Which biaxial strain in the (001) plane gives Nb2VN3 (C2/m) a density of 7.679 g/cm³? A result within 0.020 g/cm³ counts as a hit. Runs are made with PBEsol in CP2K 2026.2. Only a fixed set of settings is available. These are 0, +1, +2 and +3 %.

The first run is at 0 %. It gives 7.785 g/cm³.
Our value is too high. It is known that stretching a crystal usually lowers its density. This points to +2 % as the next setting. With +2 %, the value is 7.581 g/cm³.
A straight line through the last two runs reaches the target at about +1.0 %. The nearest available setting is +1 %. It gives 7.683 g/cm³.
This result matches 7.679 g/cm³ within the tolerance. So the search is complete.

The following table summarizes each run from the steps above. Rows appear in the order of the calculations.

```
strain (%)	density (g/cm³)
0	7.785
2	7.581
1	7.683
```